I go through 12 crystals of space group Pmm2 one by one, calculating the formation energy with PBE in CP2K, until one is within 0.10 eV/atom of -2.41 eV/atom. I already have the mean atomic mass for each of them:

| candidate | mean atomic mass (u) |
|---|---|
| TiWO5 | 45 |
| NbSiSnC | 63 |
| La2Ga2SbAsP2 | 84 |
| AlInSbP | 74 |
| Ni2PtSi2Ge | 74 |
| Zr3HfO8 | 48 |
| HfTi2MoSi4 | 60 |
| AlGaIn2Sb4 | 102 |
| AlIn3SbP3 | 73 |
| YScAl2N4 | 30 |
| ZrHf2TaO8 | 63 |
| Na2TaNbO6 | 42 |

Among crystals of space group Pmm2, a higher mean atomic mass has mostly gone with a higher formation energy in earlier results, so I let the mean atomic mass guide my choice.

The first crystal I calculate is AlIn3SbP3, with a formation energy of -0.27 eV/atom.

Above target, so I go to Na2TaNbO6, with a lower mean atomic mass of 42 u, and get -2.61 eV/atom.

The linear estimate from the last two results is a mean atomic mass of roughly 45 u. The closest remaining candidate is TiWO5, at 45 u. Result: -2.45 eV/atom.

That is the one. I stop here.